The task was to find the strain along [0001] under uniaxial stress at which the transverse strain of LiTaO3 (R3c) reached 0.466 %, within 0.050 %. This was determined with r2SCAN+SOC calculations in the unnamed plane-wave code. No runs could be made outside the settings -1.6, -0.8, +0.8 and +1.6 %.

Run one was done at +1.6 % and gave -0.447 %.

It was known that a crystal that is stretched in one direction usually shrinks across it. As the current value was too low, the search moved to +0.8 %, which gave -0.226 %.

A straight line through the last two runs reached the target at about -1.70 %. The nearest available setting was -1.6 %, which gave 0.473 %.

That value lay within the tolerance, and the search was closed.